Exercise: setting the lattice parameter b of AlB2P3 (Cmcm) by changing the pressure

We want to know at which pressure the lattice parameter b of AlB2P3 (Cmcm) comes to 18.250 Å, allowing 0.004 Å either way. rev-vdW-DF2 calculations in VASP will tell us. Keep in mind that runs exist for 0, 1, 2 and 3 GPa only.

At 1 GPa, the first calculation gives 18.298 Å. At this point the result is too high, and pressure usually shortens the lattice parameters. The search therefore continues with 2 GPa, which yields 18.273 Å. The linear estimate from the last two runs is about 2.9 GPa. Of the available settings, 3 GPa is nearest. It gives 18.249 Å. That meets the target of 18.250 Å within the tolerance, and the search ends.

For reference, the following table collects every run from this section in the order they were done.

| pressure (GPa) | b (Å) |
|---|---|
| 1 | 18.298 |
| 2 | 18.273 |
| 3 | 18.249 |